### Target band gap: candidates among crystals of space group Pm

The task is to find a band gap of 3.86 eV, within 0.10 eV, among 10 crystals of space group Pm. Candidates are calculated one at a time using HSE06@PBE in GPAW. Structures used here come from earlier relaxations with PBEsol.

The known mean atomic mass of all candidates is listed in the following table.

| candidate | mean atomic mass (u) |
|---|---|
| CdSnH2O4 | 37.1 |
| TaNbAs2O8 | 46.0 |
| Si3Ge5 | 55.9 |
| Al4SbAsP2 | 45.8 |
| AlGa3O6 | 33.2 |
| Al2In2AsP3 | 56.4 |
| Ag6AsPS8 | 63.1 |
| HfSi2GeO8 | 36.3 |
| HfMoO5 | 50.6 |
| Ga5In3P8 | 58.8 |

In earlier results for crystals of space group Pm, the mean atomic mass and the band gap mostly moved in opposite directions, with a higher mean atomic mass matching a smaller band gap. This informs which candidate comes next. The calculation for CdSnH2O4, the first candidate, yields a band gap of 2.73 eV. Too low. The next choice is AlGa3O6, whose mean atomic mass of 33.2 u is lower, and its result is 3.93 eV. This is within the tolerance, so this crystal is the one sought.